# Which of the crystals of three elements has the wanted effective electron mass

Which of 8 crystals of three elements has an effective electron mass of 0.708 mₑ, within 0.020 mₑ? We calculate the effective electron mass one candidate at a time with LDA in VASP 6.6.1.

We already have the minimum direct gap of every candidate from earlier calculations. The table shows them.

\begin{tabular}{lr}
\hline
candidate & minimum direct gap (eV) \\
\hline
CsGe3P3 (Pmc2\_1) & 1.3 \\
Li2CN2 (I4/mmm) & 3.4 \\
SnSiO4 (P-6m2) & 2.9 \\
SiPbS4 (P-4m2) & 0.5 \\
CdZnS2 (P-4m2) & 1.4 \\
Zn4CdTe5 (I-4m2) & 1.1 \\
Mg4CdO5 (Immm) & 3.0 \\
HfGe5N8 (R-3m) & 1.1 \\
\hline
\end{tabular}

In crystals of three elements, a larger effective electron mass mostly goes with a larger minimum direct gap, according to earlier results. This guides the search.

First candidate: SnSiO4, with 0.575 mₑ. Below target. Li2CN2 has a larger minimum direct gap, 3.4 eV, and gives 0.698 mₑ. This crystal fits, and the search is done after two runs.